The surface energy of LaNiBP (P4/nmm) should come to 1.30 J/m² (tolerance 0.01 J/m²). The thickness of a film with (100) faces is varied, and each setting is calculated with PBEsol in the unnamed plane-wave code. Runs can be done only at 6, 8.1, 10.1 and 12.1 Å.

Run 1, at 6 Å, yields 1.36 J/m². With the first run at the end of the range and the result too high, the search can only go one way. 8.1 Å comes next and gives 1.30 J/m². Target reached, and the search ends after two runs.